Target density of ScCo4Si (P-6m2): search over biaxial strain in the (0001) plane

At which biaxial strain in the (0001) plane does the density of ScCo4Si (P-6m2) reach 6.653 g/cm³, within 0.020 g/cm³? Calculations with PBE in GPAW answer this. The settings open to calculation are -2.4, -1.2, 0, +1.2 and +2.4 %, and no others.

The first run, at +2.4 %, gives 6.369 g/cm³.

The current value is too low. It is known that stretching a crystal usually lowers its density. The next setting is therefore 0 %, giving 6.555 g/cm³.

Taking the last two runs as a straight line, the target falls at about -1.3 %. The closest setting available, -1.2 %, yields 6.647 g/cm³.

The result is within the tolerance, and the search stops.